Goal: a minimum direct gap of 2.692 eV, to within 0.060 eV. The candidates are 9 crystals that contain gallium. r2SCAN calculations in the unnamed code are run for one at a time.

Earlier calculations give the mean nearest-neighbour distance of each candidate. The table lists them.

| candidate | structure | mean nearest-neighbour distance (Å) |
|---|---|---|
| Zn2GaAgSe4 | I-42m | 2.45 |
| Ga7BN8 | Pm | 1.83 |
| AlGaBN3 | P3m1 | 1.73 |
| Ga7As5P2 | R3m | 2.41 |
| AlGa2Sb3 | C222_1 | 2.66 |
| AlGa2As3 | P3m1 | 2.45 |
| GaSe | Pnnm | 2.45 |
| InGaZnO4 | R3m | 1.98 |
| AlGa2In2P5 | Cm | 2.40 |

We can use a trend here. Earlier results for crystals that contain gallium show that the minimum direct gap is mostly smaller where the mean nearest-neighbour distance is larger. This points to the next candidate.

For Zn2GaAgSe4, the first candidate, the calculation gives 1.269 eV. Below target, so the search turns to a smaller mean nearest-neighbour distance. InGaZnO4 has 1.98 Å and gives 1.765 eV. This falls short. A smaller mean nearest-neighbour distance should help, so AlGaBN3 is tried. Its mean nearest-neighbour distance is 1.73 Å, its result 3.815 eV. Linear estimate: mean nearest-neighbour distance near 1.87 Å. Of the remaining crystals, Ga7BN8 is closest (1.83 Å). The calculation gives 2.660 eV. The result matches 2.692 eV within the tolerance. The search among the crystals stops here.